## Selection of crystals of four elements by elastic constant C13

Which of 11 crystals of four elements has an elastic constant C13 of 30 GPa, within 3 GPa? The elastic constant C13 is calculated for one candidate at a time with SevenNet-0+D3(BJ) in SevenNet 0.13.0. The mean nearest-neighbour distance of each candidate, known from earlier calculations, is listed below.

| candidate | structure | mean nearest-neighbour distance (Å) |
|---|---|---|
| Lu2AlGaO6 | R3 | 1.995 |
| AlGa3In2N6 | P3m1 | 1.964 |
| CdHgTeS | P3m1 | 2.617 |
| AlGaIn2Sb4 | R3m | 2.721 |
| KLiBi2O6 | R3 | 2.166 |
| InCdBiTe | R3m | 2.855 |
| ScSbTeSe2 | R3m | 2.754 |
| Ga2In2Se3S | P3m1 | 2.536 |
| La2LuAlO6 | R-3 | 2.046 |
| Sr2NiSeO6 | I4/m | 2.012 |
| Al2GaInO6 | P-6m2 | 1.980 |

Earlier results for crystals of four elements show that those with a larger mean nearest-neighbour distance mostly have a lower elastic constant C13, which guides the choice of candidates.

1. Calculation begins with Al2GaInO6, whose elastic constant C13 is 93 GPa.
2. The value is too high. CdHgTeS is calculated next, because its mean nearest-neighbour distance of 2.617 Å is larger. The result is 36 GPa.
3. From the last two results, a linear estimate gives a mean nearest-neighbour distance of about 2.684 Å. The closest candidate left is AlGaIn2Sb4 (2.721 Å), which gives 35 GPa.
4. Too high, so the search turns to a larger mean nearest-neighbour distance, choosing ScSbTeSe2 (2.754 Å), which gives 29 GPa.

It is thus the crystal sought, found after four runs.